# Strain along [11-20] under uniaxial stress needed for CrCl3 (R-3) to reach a target volume per atom

The objective was a volume per atom of 21.813 Å³ (tolerance 0.010 Å³) for CrCl3 (R-3), adjusted through the strain along [11-20] under uniaxial stress. Runs were done in the unnamed code with r2SCAN+rVV10. Runs were possible only at -2.25, -1.5, -0.75 and 0 %.

The starting point was 0 %. The result was 22.091 Å³. It was known that stretching a crystal usually gives it more volume. As the current value was too high, the search moved to -1.5 %, which gave 21.905 Å³. A straight line through the last two runs reached the target at about -2.24 %. The nearest available setting was -2.25 %, which gave 21.812 Å³. This satisfied the target value, 21.813 Å³, within the tolerance. The search was stopped after three runs.